We search for the pressure that gives Al3SbAsP (P3m1) a minimum direct gap of 0.69 eV within 0.01 eV. The minimum direct gap is calculated with PBE in GPAW. Only the settings 0, 2, 4, 6 and 8 GPa are available for calculation.

Run 1 is at 0 GPa and gives 0.60 eV. At the starting setting, which lies at one end of the range, the value came out too low. All remaining candidates lie on one side of this setting. Of these, 2 GPa was run next. Its result is 0.69 eV. The deviation from 0.69 eV is within the tolerance. In total, the search took two runs.